This section follows a search for the pressure that brings the band gap of Sc2Ge3Te3Se3 (C2/m) to 0.233 eV, with a tolerance of 0.004 eV, based on RPBE runs in GPAW. The crystal structures used here had been relaxed beforehand with PBE. Runs are available at 0, 0.5, 1 and 1.5 GPa and at no other settings, which means the setting in question can only be one of these.

The initial run is made at 0 GPa and gives 0.314 eV. With the first run placed at an extreme setting and its result too high, the remaining choices all lay on one side of it. The search therefore continued with 0.5 GPa, and the result there was 0.288 eV. A linear estimate from the last two results places the target near 1.56 GPa. The closest setting available is 1.5 GPa, where the value is 0.232 eV. After three runs, the setting 1.5 GPa gives 0.232 eV and thus meets the target of 0.233 eV.